We have 11 films with (001) faces, and we want to find one with a band gap of 1.560 eV, within 0.100 eV. The band gap is calculated with r2SCAN in the unnamed plane-wave code, one candidate at a time.

Earlier calculations give us the mean nearest-neighbour distance of every candidate. These values are collected in the following table.

```
candidate      crystal structure    film  mean nearest-neighbour distance (Å)
Te(001)                    Pm-3m   6.4 Å                                 3.16
TiAl4Mo(001)                C2/m  12.1 Å                                 2.65
InP(001)               rock salt  13.6 Å                                 2.71
In2WO6(001)             P4_2/mnm   4.8 Å                                 1.96
BaSi2(001)                P4_332  15.0 Å                                 2.70
NaIO4(001)                I4_1/a   8.5 Å                                 1.89
ScN(001)               rock salt  15.8 Å                                 2.21
KNa2SbS4(001)              I-42m   3.9 Å                                 2.59
Mg3Zn2O5(001)               Immm  15.1 Å                                 2.07
NbB(001)                    Cmcm   9.5 Å                                 2.07
Sr2NF(001)                 Fd-3m  10.6 Å                                 2.54
```

Among films with (001) faces, a larger mean nearest-neighbour distance mostly goes together with a smaller band gap, as earlier results show. This gives us a useful hint for choosing the next candidate.

Our first choice is NbB(001), and the calculation gives 0.000 eV. Too low, so next comes NaIO4(001) with a smaller mean nearest-neighbour distance of 1.89 Å, giving 2.943 eV. Joining the last two results with a straight line points to a mean nearest-neighbour distance near 1.97 Å. We choose In2WO6(001), whose mean nearest-neighbour distance of 1.96 Å is closest, and get 1.569 eV. This lies close enough to 1.560 eV, so the search ends with this crystal after three runs.